For NiCu2 (I4/mmm), the share of Cu replaced by Ag is sought at which the mean nearest-neighbour distance equals 2.5794 Å to within 0.0080 Å. The mean nearest-neighbour distance is calculated with PBEsol using GPAW. No settings other than 0, 25, 50, 75 and 100 % could be computed in this series.

A first calculation was made at 25 %. It gave 2.4993 Å.

As the value is too low and the direction is not yet known, a second point was calculated at 50 %. The result was 2.5381 Å.

A linear estimate from the last two results places the target near 77 %. The run at 75 %, the closest setting available, gave 2.5775 Å.

This result falls within the accepted tolerance around the target of 2.5794 Å. No further setting was tested.